Tuning the uniaxial stress of CsRbZrF6 (P-3m1) through the strain along [1-100] under uniaxial stress

To find the strain along [1-100] under uniaxial stress at which CsRbZrF6 (P-3m1) attains a uniaxial stress of 0.46 GPa, within 0.05 GPa, we performed a series of PBEsol calculations with VASP 6.6.1. Since runs are possible only at -1.5, -0.75, +0.75 and +1.5 %, the answer is restricted to these values.

We began at −0.75 %, where the calculation yields −0.23 GPa. It is known that more stretching needs more tensile stress. As the current result was too low, this pointed to +0.75 % as the next setting, and the run there gave 0.23 GPa. The straight line defined by the last two results crosses the target at approximately +1.50 %, so the next run was made at +1.5 %, the nearest available setting. It yields 0.44 GPa. This is close enough to the target of 0.46 GPa to fall within the tolerance, which ended the search.